Selecting by ionisation energy among films that contain aluminium

The task is to identify, from 10 films that contain aluminium, a crystal whose ionisation energy equals 4.8 eV within 0.1 eV. I proceed candidate by candidate, calculating the ionisation energy with PBEsol in Quantum ESPRESSO. The atomic positions and cell shapes are those obtained by an earlier relaxation with PBE.

For each candidate I already have the band gap from previous calculations, which the following table lists.

| candidate | crystal structure | film | band gap (eV) |
|---|---|---|---|
| AlNO4(100) | I-4 | 9.2 Å | 2.75 |
| Al3GaO6(100) | – | 12 Å, Ga at the surface | 3.50 |
| Al2PN(11-20) | P3m1 | 10.5 Å | 0.91 |
| Al5AsP3N(100) | – | 8 Å, N at the surface | 1.22 |
| AlGaInP3(010) | Imm2 | 8.0 Å | 1.20 |
| YAlO3(11-20) | R-3c | 10.6 Å | 3.98 |
| Al2CS(11-20) | R3m | 10.4 Å | 0.89 |
| ScAlO3(001) | C2/m | 19.2 Å | 3.79 |
| Al2O3(0001) | R-3c | 4.4 Å | 3.36 |
| AlP(110) | zinc blende | 17.5 Å | 1.08 |

To choose among the candidates, I rely on a trend seen in earlier results for films that contain aluminium: where the band gap is larger, the ionisation energy is mostly higher as well.

I began with YAlO3(11-20), for which the ionisation energy comes out as 6.5 eV. Too high. The next choice is therefore AlGaInP3(010), with a smaller band gap of 1.20 eV. Its result is 5.4 eV. Since the value exceeds the target, the next candidate should have a smaller band gap. I chose Al2CS(11-20) (0.89 eV) and obtained 4.8 eV. This crystal is the one sought, and three runs were enough to find it.